The question here is which biaxial strain in the (010) plane sets the minimum direct gap of SiGeN2O (Cc) to 4.288 eV, within 0.050 eV, and we answer it with PBEsol calculations in VASP. Calculations are possible at -3, -1.5, 0, +1.5 and +3 % and at no intermediate or further settings.

The search begins at 0 %, where the result is 3.829 eV. The value is too low. With only one run we cannot tell the direction, so we try +1.5 % as well and obtain 3.564 eV. A linear estimate from the last two runs places the target near -2.6 %. We run at -3 %, the closest setting available, and obtain 4.263 eV. The value falls within the tolerance, and the search concludes here.